# Selection of a crystal with a target volume per atom from crystals of three elements

Among 11 crystals of three elements, the one with a volume per atom of 15.9 Å³, within 0.8 Å³, is sought. The volume per atom is calculated with rev-vdW-DF2 in CP2K for one candidate at a time. The following table gives the known mean atomic mass of every candidate.

| candidate | mean atomic mass (u) |
|---|---|
| WMo3Te8 (Imm2) | 124 |
| LaIrGe3 (I4mm) | 110 |
| PtReS4 (C2/m) | 85 |
| Zr2CN (R-3m) | 52 |
| Ta3SiGe4 (P-43m) | 108 |
| InAlSb2 (P-4m2) | 96 |
| Pb4TeS3 (Pm-3m) | 132 |
| AlMoB (Cmcm) | 45 |
| AuBiTe2 (P3m1) | 165 |
| Tl2SeS (Ima2) | 130 |
| Hf2TaC3 (Immm) | 96 |

Among crystals of three elements, earlier results show that the volume per atom is mostly larger where the mean atomic mass is higher. The candidates are chosen with this in mind. As the first candidate, WMo3Te8 is calculated, and its volume per atom comes out as 26.5 Å³. The last result exceeds the target. A candidate with a lower mean atomic mass is therefore calculated: PtReS4 (85 u), which yields 18.4 Å³. This result is above the target, so a crystal with a lower mean atomic mass is taken next: Zr2CN, whose mean atomic mass is 52 u. It gives 12.5 Å³. The search was concluded without a match after three runs. Based on the results obtained and the rule used to guide the search, the sought crystal is expected to have a mean atomic mass between 52 u and 85 u, but none of the untried candidates falls within this range. The closest result was obtained for PtReS4, with 18.4 Å³.